Out of 10 crystals that contain tantalum, one with a formation energy of -2.396 eV/atom is sought, within 0.080 eV/atom. Each candidate is calculated in turn with PBE in GPAW.

Earlier calculations give the mean nearest-neighbour distance for each candidate, as listed below.

\begin{tabular}{lr}
\hline
candidate & mean nearest-neighbour distance (Å) \\
\hline
TaNbGe (P3m1) & 2.652 \\
HfTaSiGe (Pmn2\_1) & 2.656 \\
Ta2V2Si7Ge (Imm2) & 2.644 \\
TaBiO4 (P-4m2) & 2.140 \\
ZrTaSe2 (P-6m2) & 2.629 \\
HfTaWC3 (C2/c) & 2.215 \\
TaVSiC (R3m) & 2.230 \\
Ba2TaRuO6 (Fm-3m) & 2.194 \\
TaNb3C4 (Pm-3m) & 2.239 \\
TaNbW2 (C2/c) & 2.791 \\
\hline
\end{tabular}

Previous results for crystals that contain tantalum suggest a link: a larger mean nearest-neighbour distance mostly comes with a higher formation energy. The choice of candidates follows this.

1. The search starts with TaNb3C4, which gives -0.646 eV/atom.
2. The result is above the target. A crystal with a smaller mean nearest-neighbour distance is next, Ba2TaRuO6 at 2.194 Å, and it gives -2.433 eV/atom.

This crystal meets the target, which ends the search after two runs.